Biaxial strain in its plane and the film height of ZnBi2Te4 (single layer)

The aim of this series of runs is to find the biaxial strain in its plane at which the film height of ZnBi2Te4 (single layer) reaches 10.39 Å, within 0.02 Å. Each run is a PBE calculation in GPAW. Because runs are possible only at 0, +1.2, +2.4 and +3.6 %, any setting outside this list lies beyond what the data set can address.

The search begins at 0 %, where the result is 10.81 Å. The search began at one end of the settings, where the result turned out too high. Only one direction was left open after that, and the following run, at +1.2 %, gave 10.68 Å. From a straight line through the previous two points, the target should lie at about +3.9 %. The run at +3.6 %, the closest setting available, returns 10.40 Å. With this the search was complete, since the result is within the tolerance.